We want the biaxial strain in the (10-10) plane at which the minimum direct gap of InN (wurtzite) reaches 0.767 eV, within 0.008 eV. mBJ calculations in VASP answer this. We take the structures as relaxed with PBEsol. Our data set gives results at -0.75, 0, +0.75 and +1.5 % only.

At +1.5 % the calculation gives 0.697 eV.

With the first run placed at the extreme end of the range and its result too low, the search could only move in one direction. +0.75 % was therefore tried next, giving 0.768 eV.

That is close enough to 0.767 eV, and we stop here after two runs.